**Setting the density of ZnS (P3m1) by biaxial strain in the (0001) plane**

Using VASP 6.6.1 at the r2SCAN level, we searched for the biaxial strain in the (0001) plane giving ZnS (P3m1) a density of 4.21 g/cm³, within 0.01 g/cm³. Calculations can only be run at the following settings: -3.6, -2.4, -1.2 and 0 %.

At 0 % the result is 4.14 g/cm³. The value so far is too low. Since stretching a crystal usually lowers its density, the next run uses -1.2 %, which gives 4.21 g/cm³. That falls within the tolerance, which ends the search after two runs.